Among 14 molybdenum-doped crystals, I search for a substitution energy of -0.513 eV within 0.100 eV, using SevenNet-0 in SevenNet 0.13.0 for one candidate after another. The table gives the distance to the site's neighbours of each candidate, taken from earlier calculations.

```
candidate  crystal structure                             defect  mean distance to neighbours (Å)
W2B                   I4/mcm         Mo-doped, cell of 24 atoms                           2.7832
Nb3CN2                 P-6m2         Mo-doped, cell of 24 atoms                           2.2523
Ti2N                I4_1/amd         Mo-doped, cell of 30 atoms                           2.1439
NiSi2               fluorite         Mo-doped, cell of 48 atoms                           2.5122
Hf2Al4C5                R-3m         Mo-doped, cell of 33 atoms                           2.3224
V                        bcc         Mo-doped, cell of 32 atoms                           2.6320
Ir3W                P6_3/mmc         Mo-doped, cell of 24 atoms                           2.7591
Zr2Hf2C3N               R-3m         Mo-doped, cell of 32 atoms                           2.3028
WTe2                       –  Mo-doped, sheet, cell of 36 atoms                           2.7349
TiN                rock salt         Mo-doped, cell of 32 atoms                           2.1390
CrAl2Fe               P4/mmm         Mo-doped, cell of 32 atoms                           2.7944
HfTi2CN2                Imm2         Mo-doped, cell of 30 atoms                           2.1959
Ta4NbN5                P-6m2         Mo-doped, cell of 40 atoms                           2.2839
ZrHfCN                  P3m1         Mo-doped, cell of 36 atoms                           2.2652
```

Earlier results for molybdenum-doped crystals show that those with a larger distance to the site's neighbours mostly have a lower substitution energy. I used this to choose among the candidates.

1. I start with Mo-doped Ta4NbN5, whose substitution energy comes out at 1.554 eV.
2. Too high, so next comes Mo-doped WTe2 with a larger distance to the site's neighbours of 2.7349 Å, giving -0.539 eV.

This crystal meets the target of -0.513 eV, which ends the search.